## Biaxial strain in the (0001) plane needed for a chosen band gap in SrSb2O6 (P-31m)

This search uses HSE06@PBE in GPAW 26.7.0 to find out at which biaxial strain in the (0001) plane the band gap of SrSb2O6 (P-31m) comes to 3.8 eV, within 0.1 eV. The structures used here had been relaxed beforehand with a different method, PBE. The available settings are limited to -1.5, 0, +1.5 and +3 %.

First up is 0 %, giving 4.5 eV. Since the result is above the target and one run cannot show the way, the next run is at +3 %. It comes out at 3.8 eV. This result is within tolerance, and the search is done.